The task is to find the strain along [1-100] under uniaxial stress for which the mean nearest-neighbour distance of YSc3Ga3In2N9 (P31m) equals 2.1776 Å, allowing 0.0020 Å. Runs are done with PBEsol in VASP 6.6.1. We are restricted to -3, -2, -1 and 0 %. Any other setting cannot be run.

The first calculation, at -1 %, comes out at 2.1674 Å. The result is too low, and stretching a crystal usually moves its atoms apart. Moved to 0 % accordingly, which gives 2.1767 Å. That meets the target of 2.1776 Å within tolerance. No further runs needed.